Which of 15 crystals of four elements has a minimum direct gap of 3.90 eV, within 0.10 eV? The minimum direct gap was calculated for one candidate at a time with MS2 in VASP. The crystal structures used here had previously been relaxed with PBE. Each candidate is listed below together with its known mean atomic mass.

```
candidate             mean atomic mass (u)
TiCdSbN (P3m1)                        74.0
LuYSi2O7 (C2)                         39.3
HfInN2F (P-6m2)                       68.1
La2YScO6 (Pm)                         50.8
Mg2Pb4SeS5 (P3m1)                     93.1
Sc4Al2InN7 (I4mm)                     31.9
LaAl2BiO6 (I-42m)                     49.8
ZnPbSeS (Pmm2)                        95.9
TiSnPb2O6 (Amm2)                      67.7
NaLaSO (P4/nmm)                       52.5
GeSnTeSe (R3m)                        99.5
Tl2CdSnTe4 (I-42m)                   143.8
Al2Ga3Sb2As3 (I-4m2)                  73.1
LaYAl2O6 (I-42m)                      37.8
LaYNb2O8 (C2)                         45.1
```

Earlier results for crystals of four elements show that those with a higher mean atomic mass mostly have a smaller minimum direct gap. This tendency guides the choice of the next candidate.

The first candidate is HfInN2F, whose minimum direct gap comes out as 0.59 eV. As the result falls short of the target, the search moves to a lower mean atomic mass. The next candidate, LaYAl2O6 (37.8 u), yields 3.92 eV. The result falls within the tolerance, so this crystal is the one that was looked for, and the search ends after two runs.